Strain along [0001] under uniaxial stress required for a chosen volume per atom in TiMoTe3S (P3m1)

Target: a volume per atom of 24.05 Å³ for TiMoTe3S (P3m1), to within 0.02 Å³, by varying the strain along [0001] under uniaxial stress. Calculations were done with rev-vdW-DF2 in Quantum ESPRESSO. We can carry out calculations at -2.25, -1.5, -0.75 and 0 %, and at no other settings.

At 0 % the result is 24.49 Å³. Because stretching a crystal usually gives it more volume, a result that is too high calls for a move towards -0.75 %. That run gives 24.33 Å³. From the last two runs, a linear estimate gives roughly -2.06 %. The run at -2.25 %, the closest available, yields 24.05 Å³. That is within the tolerance of the target, so the search stops here.